We look for a crystal among 9 crystals that contain bismuth with a band gap of 2.786 eV. A result within 0.100 eV counts. Each candidate is calculated on its own with HSE06 in VASP 6.6.1. The relaxation of the structures was done beforehand, with r2SCAN. We already know the mean atomic mass for all candidates. The table shows these values.

```
candidate            structure  mean atomic mass (u)
BiSbTe2Se                   Cm                 133.0
Ca2Mg4Bi3P                P3m1                  83.5
CrBiO3                     R3c                  61.8
RbZnBi                  P4/nmm                 119.9
AgBiO2                    R-3m                  87.2
AlBiO3        cubic perovskite                  56.8
Ga4BiP3                  P-43m                  72.6
NaMgBi                  P4/nmm                  85.4
V4AlGaBi2O16                P1                  40.6
```

Earlier results for crystals that contain bismuth show a trend. Those with a higher mean atomic mass mostly have a smaller band gap. I used this to choose the next candidate. The first candidate is Ca2Mg4Bi3P. Its band gap comes out as 1.051 eV. Since the result is too low, we look for a lower mean atomic mass. V4AlGaBi2O16 has 40.6 u. Its result is 3.113 eV. We draw a straight line through the last two results. It meets the target at a mean atomic mass of about 47.4 u. The nearest remaining crystal is AlBiO3 (56.8 u). Its result is 2.832 eV. The target is met by AlBiO3, at 2.832 eV. In total we made three runs.